Crystals that contain gold: selection by Grüneisen parameter

For 13 crystals that contain gold, the question is which one reaches a Grüneisen parameter of 2.11 within 0.05. One candidate after another is calculated with PBEsol, using VASP.

Known from earlier calculations, the formation energy of the candidates is as follows.

| candidate | structure | formation energy (eV/atom) |
|---|---|---|
| TiAu | P4/nmm | -0.474 |
| AgAu | P4/mmm | -0.065 |
| KAuTe | P6_3/mmc | -0.626 |
| ScAuO2 | P6_3/mmc | -2.284 |
| Mg4Ag3Au | Im-3m | -0.344 |
| BaAuAs | P6_3/mmc | -0.951 |
| CdAu3 | Cu3Au type | -0.128 |
| LuAu | CsCl type | -0.856 |
| Mg4AgAu3 | Im-3m | -0.522 |
| Li2AuGe | F-43m | -0.513 |
| ZnNiAu2 | P4/mmm | -0.153 |
| MgAuSn | half-Heusler | -0.481 |
| ScAu2 | I4/mmm | -0.850 |

For crystals that contain gold, earlier results indicate that the Grüneisen parameter is mostly larger where the formation energy is higher. This trend guides the choice.

Calculation begins with BaAuAs, which gives 1.63. This is too low, so a crystal with a higher formation energy comes next: Li2AuGe, whose formation energy is -0.513 eV/atom. It gives 1.82. Because the last result is too low, Mg4Ag3Au is chosen next for its higher formation energy, -0.344 eV/atom. It yields 2.10. Since its value falls within the tolerance, this crystal is the one sought.